This section finds the biaxial strain in the (001) plane at which AlP (zinc blende) has a mean nearest-neighbour distance of 2.366 Å, within 0.002 Å. The runs use PBEsol in VASP. Runs are available only at -1, 0, +1 and +2 %.

Starting at 0 %, the value is 2.369 Å. The result so far is too high. Since stretching a crystal usually moves its atoms apart, the next setting is -1 %. It gives 2.361 Å. The best available setting is 0 %, with 2.369 Å. It is not within the tolerance of the target, 2.366 Å. The target falls between the results of the neighbouring settings -1 % and 0 %. Interpolating linearly between them gives about -0.4 %.